# The pressure at which InBSb2 (R3m) reaches a given volume per atom

The runs below search for the pressure that gives InBSb2 (R3m) a volume per atom of 26.026 Å³, allowing 0.100 Å³ either way. They were done with optB88-vdW in CP2K 2026.2. Within this data set, results can only be looked up at 0, 1.5, 3 and 4.5 GPa.

Starting at 0 GPa, the calculation gives 27.544 Å³. The current value is too high, and pressure lowers the volume per atom. The search therefore moves to 1.5 GPa, which gives 26.719 Å³.

Following a straight line through the two most recent runs, the target would be met at roughly 2.8 GPa. At 3 GPa, the nearest setting, the result is 25.990 Å³. Since this falls within the tolerance, the search is complete.

For reference, every run mentioned so far is collected in the following table in the order it was carried out.

```json
[
  {"pressure (GPa)": 0, "volume per atom (Å³)": 27.544},
  {"pressure (GPa)": 1.5, "volume per atom (Å³)": 26.719},
  {"pressure (GPa)": 3, "volume per atom (Å³)": 25.990}
]
```